The maximum zone-centre phonon frequency without LO shift of 9 crystals that contain tellurium is calculated one candidate at a time, with SevenNet-l3i5 in SevenNet, until one comes within 10.00 cm⁻¹ of 458.10 cm⁻¹.

Values of mean nearest-neighbour distance from earlier calculations are available for all candidates and are given below.

| candidate | mean nearest-neighbour distance (Å) |
|---|---|
| Na4CaTe2Cl2 (I4/mmm) | 2.8401 |
| In4TeSeO4 (Cmmm) | 2.4106 |
| MgZnCd3Te5 (Cm) | 2.7798 |
| Pb2TeO5 (C2/m) | 2.0417 |
| Sn3Te2S (P-3m1) | 3.0656 |
| Hg4TeSe3 (P3m1) | 2.7360 |
| Sn2Te5 (C2/m) | 2.9479 |
| Cd2TeSe (R3m) | 2.7378 |
| Mg3HgTeS3 (Cm) | 2.5415 |

Among crystals that contain tellurium, earlier calculations indicate that those with a larger mean nearest-neighbour distance generally have a lower maximum zone-centre phonon frequency without LO shift, and the selection was made on this basis. Starting with Cd2TeSe, the calculated value is 164.24 cm⁻¹. To raise the result, a candidate with a smaller mean nearest-neighbour distance is selected: In4TeSeO4 (2.4106 Å), giving 526.80 cm⁻¹. The straight line through the two latest results indicates a mean nearest-neighbour distance of about 2.4726 Å. Among those left, Mg3HgTeS3, at 2.5415 Å, is nearest. It yields 316.79 cm⁻¹. Within the set of candidates, the search produced no match. According to the results and the rule governing the search, a mean nearest-neighbour distance between 2.4106 Å and 2.5415 Å would be required. No untried candidate has a value in this interval. The result closest to it was 526.80 cm⁻¹, for In4TeSeO4.